## A search among crystals of space group P-1 for a given Young's modulus

Among 11 crystals of space group P-1, a crystal is sought whose Young's modulus lies within 10 GPa of 223 GPa. The Young's modulus is obtained candidate by candidate from MACE-MPA-0 calculations in MACE 0.3.16. The candidates and their volumes per atom, as known from earlier calculations, are summarised below.

| candidate | volume per atom (Å³) |
|---|---|
| CrWMo2B16 | 8.35 |
| TiSi2GeO8 | 9.03 |
| LaYH2O4 | 12.49 |
| SiGe2SnO8 | 9.94 |
| CoCuAs2P2 | 15.86 |
| Y5Al3O12 | 11.56 |
| Hf2SiSnO8 | 10.46 |
| Ba2NaCu2AgO4 | 19.00 |
| HfSi2GeO8 | 9.44 |
| ZrSi2GeO8 | 9.58 |
| TiW2MoSi8 | 13.50 |

The choice among the candidates draws on earlier results for crystals of space group P-1, in which those with a larger volume per atom mostly have a lower Young's modulus.

The search started from HfSi2GeO8, for which the calculated Young's modulus is 360 GPa.

The result lies above the target. Accordingly, LaYH2O4 was selected, whose volume per atom of 12.49 Å³ is larger. Its calculation yielded 115 GPa.

A straight line through the last two results places the target at a volume per atom of about 11.15 Å³. Of the remaining candidates, Y5Al3O12 comes nearest, at 11.56 Å³, and it gave 218 GPa.

This crystal meets the requirement, and the search is accordingly closed.